## Exercise: screening crystals that contain aluminium for a target volume per atom

The task is to find, among 12 crystals that contain aluminium, a crystal with a volume per atom of 22.053 Å³, within 0.400 Å³. The volume per atom is computed for one candidate after another, using PET-MAD-S 1.6 in UPET. Each candidate's mean atomic mass is given below. These values are known before the search begins.

| candidate | mean atomic mass (u) |
|---|---|
| AlGa4As5 (I-4) | 68.05 |
| ScAl2BSb4 (P3m1) | 74.60 |
| AlCd (Fd-3m) | 69.70 |
| AlGaTlSb3 (P3m1) | 111.06 |
| Zr10AlGaSb6 (P-31m) | 96.64 |
| Al3GaAs3P (R3m) | 50.80 |
| AlCuS2 (I-42d) | 38.66 |
| Al3GaP4 (P-43m) | 34.32 |
| Al4As2PN (R3m) | 37.84 |
| MgAl7 (R-3m) | 26.65 |
| Al4Sb2AsP (Pmm2) | 57.17 |
| Al3In3Sb2AsP3 (Amm2) | 69.73 |

Earlier results give us a guide for crystals that contain aluminium. The mean atomic mass and the volume per atom mostly rise together in them. So a higher mean atomic mass points to a larger volume per atom.

First we take Al4As2PN. Its volume per atom is 18.928 Å³.

This is too low. So we choose a crystal with a higher mean atomic mass: Al4Sb2AsP, with 57.17 u. It gives 25.413 Å³.

A straight line through the last two results puts the target at a mean atomic mass of about 47.15 u. Of the remaining crystals, Al3GaAs3P comes nearest, with 50.80 u. It gives 22.277 Å³.

The tolerance is met. We have found the crystal after three runs.